The aim is to find, among 14 crystals that contain cadmium, one whose effective electron mass is 0.238 mₑ to within 0.010 mₑ. Each candidate is calculated in turn with PBE, using SIESTA. We already have the band gap for all candidates from earlier calculations. Here they are:

```
candidate      structure  band gap (eV)
Zn3Cd2SeS4            Cm          1.391
Cs2CdPbBr3Cl3       Cmmm          1.729
Cd2SiGeN4             Pc          1.212
ZnAl2Ga2CdO8        C2/m          1.582
Zn2CdTe3            Imm2          0.953
Cd3HgS4               Cm          0.793
Zn4CdS5              R3m          1.723
In2Cd3SiO8            Cm          0.357
ScAl2InCd2O8          Pm          1.537
Mg5Cd3S8            P3m1          1.895
MgCdHg2Te4            Pm          0.298
Sc2CdO4           spinel          2.743
LaCd2SbO6            R-3          1.677
ZrCdO3               R32          2.320
```

In earlier results for crystals that contain cadmium, the ones whose band gap is larger mostly have an effective electron mass that is larger, so the band gap is a useful guide here.

The first candidate is Zn2CdTe3, and its effective electron mass comes out as 0.072 mₑ. Too low a value calls for a larger band gap. The candidate Mg5Cd3S8, with 1.895 eV, is calculated next and gives 0.238 mₑ. This is the crystal we were looking for, so the search stops here.